## Screening crystals that contain oxygen for a specified c-axis lattice thermal conductivity at 300 K

A crystal with a c-axis lattice thermal conductivity at 300 K of 130.63 W/(m K), within 2.00 W/(m K), was sought among 9 crystals that contain oxygen. The c-axis lattice thermal conductivity at 300 K was calculated for one candidate after another with PET-OMAD-S+D3(BJ) in UPET 0.3.1.

For each candidate, the mean atomic mass, which was known beforehand, is given in the following table.

| candidate | mean atomic mass (u) |
|---|---|
| MgZnO2 (P6_3mc) | 30 |
| La2SO2 (P-3m1) | 68 |
| ZnO (wurtzite) | 41 |
| ZrO2 (P4_2/nmc) | 41 |
| LiCoO2 (R-3m) | 24 |
| SiO2 (rutile) | 20 |
| TiGeO4 (I-4m2) | 31 |
| Na2HgO2 (I4/mmm) | 56 |
| Al2O3 (R-3c) | 20 |

The candidates were chosen with the help of earlier results for crystals that contain oxygen, in which a higher mean atomic mass mostly goes together with a lower c-axis lattice thermal conductivity at 300 K.

The first candidate taken was LiCoO2, and its c-axis lattice thermal conductivity at 300 K came out as 8.49 W/(m K). Too low a result was obtained, and the next candidate, SiO2, was picked for its lower mean atomic mass of 20 u. Its result is 129.95 W/(m K). With this value the target of 130.63 W/(m K) is reached within the tolerance, and this crystal was taken as the answer after two runs.